### A search among films with (11-20) faces for a given surface energy

The task is to find, among 11 films with (11-20) faces, a crystal with a surface energy of 0.66 J/m², within 0.04 J/m². Candidates are calculated one at a time with MACE-MPA-0+D3(BJ) in MACE 0.3.16.

Previously calculated values of mean nearest-neighbour distance are as follows.

| candidate | crystal structure | film | mean nearest-neighbour distance (Å) |
|---|---|---|---|
| SrMg2CO(11-20) | P3m1 | 5.6 Å | 2.1923 |
| MgSnO3(11-20) | R-3 | 5.2 Å | 2.0155 |
| LiTaO3(11-20) | R3c | 10.4 Å | 1.9022 |
| ScInO3(11-20) | P3m1 | 8.4 Å | 2.0557 |
| In2AsP(11-20) | P3m1 | 4.3 Å | 2.5252 |
| MgS2(11-20) | R-3m | 9.8 Å | 2.2277 |
| GaInSb2(11-20) | R3m | 4.5 Å | 2.6822 |
| CsNiCl3(11-20) | P6_3/mmc | 10.6 Å | 2.5992 |
| LiNbO3(11-20) | R3c | 5.2 Å | 1.8775 |
| Rb2LiFeF6(11-20) | P-3m1 | 9.1 Å | 2.1158 |
| Li2TaSbO6(11-20) | R-3 | 10.3 Å | 1.9343 |

Among films with (11-20) faces, those with a larger mean nearest-neighbour distance have mostly had a lower surface energy in earlier results, and the search uses this as a guide.

Candidate 1 is Li2TaSbO6(11-20), and the result is 1.50 J/m². The value lies above the target, so In2AsP(11-20), whose mean nearest-neighbour distance is larger at 2.5252 Å, is calculated next. It gives 0.60 J/m². With the result too low, the search turns to a smaller mean nearest-neighbour distance. MgS2(11-20), with 2.2277 Å, gives 0.88 J/m². Outcome of the screening: no match. Expected range of mean nearest-neighbour distance, from the results and the search rule: 2.2277 Å to 2.5252 Å. Untried candidates in that range: none. Closest computed value: 0.60 J/m², for In2AsP(11-20).